### The phonon-limited hole mobility at 300 K in the strained plane of AlN (wurtzite) as a function of biaxial strain in the (0001) plane

The question here concerns AlN (wurtzite): for what biaxial strain in the (0001) plane is its phonon-limited hole mobility at 300 K in the strained plane equal to 19.14 cm²/(V s), within 1.00 cm²/(V s)? I address it with PBEsol, as implemented in Quantum ESPRESSO. For the mobility, the bands were fitted to HSE06 in VASP, and the electron–phonon couplings come from a GGA in Quantum ESPRESSO. Calculations are available only at the following settings: -1, 0, +1 and +2 %.

At 0 %, the starting point, the result is 26.92 cm²/(V s).

That is too high, but from one point alone I cannot tell which direction lowers it. I therefore tried +1 % and obtained 33.77 cm²/(V s).

On a linear estimate from the last two runs, the target lies at about −1.1 %. The next run was therefore at −1 %, which is as close as the settings allow, and it gives 19.77 cm²/(V s).

That is close enough to 19.14 cm²/(V s), and the search is complete.